**Search among crystals that contain antimony for a given effective electron mass**

Among 11 crystals that contain antimony, we look for one with an effective electron mass of 0.117 mₑ, to within 0.010 mₑ. Candidates are calculated one after another with r2SCAN+D3(BJ) in VASP.

From earlier calculations, the minimum direct gap of every candidate is known. The values are:

```
candidate           minimum direct gap (eV)
BiSbTeSe2 (P2/m)                       0.74
AlGa4SbAs4 (I-4m2)                     0.89
SbSCl (Pnma)                           2.06
Sb4Se3S3 (P2_1/m)                      1.19
BiSbTe2Se (P2_1/m)                     0.37
Sb6Te4Se4S (Cm)                        0.37
BiSb5Te9 (Cm)                          0.35
Sb2S2O (C2/m)                          1.48
GaAlSb2 (Cm)                           0.76
Sb2S3 (R-3m)                           0.54
Sb2S3 (Pnma)                           1.59
```

For crystals that contain antimony, earlier results indicate that the effective electron mass is mostly larger where the minimum direct gap is larger. The choice of candidates follows this trend.

1. Sb2S2O is calculated first and gives 0.392 mₑ.
2. Since the value exceeds the target, we move to a smaller minimum direct gap and take Sb2S3 (R-3m), whose minimum direct gap is 0.54 eV. The result is 0.219 mₑ.
3. Too high, so a smaller minimum direct gap is chosen: BiSb5Te9, at 0.35 eV. Result: 0.115 mₑ.

The result is within the tolerance, so this is the crystal that was looked for.